At which strain along [001] under uniaxial stress does the minimum direct gap of Sb2AsPO10 (C2) reach 2.159 eV, within 0.010 eV? Calculations with PBE in VASP 6.6.1 answer this. Values are available at -1.5, -0.75, 0, +0.75 and +1.5 %. Other settings have no entries.

The first run, at 0 %, gives 2.131 eV. This is below the target, and the direction is not yet known. The next run is at -1.5 % and gives 2.264 eV.

The target lies between the results at -1.5 % and 0 %. So the next run is at -0.75 %, between them. It gives 2.200 eV. There is no setting within the tolerance. The target, 2.159 eV, lies between the results for -0.75 % and 0 %. No other setting falls between these two. Of the two, 0 % is closer, with 2.131 eV. A linear estimate for the target is about -0.30 %.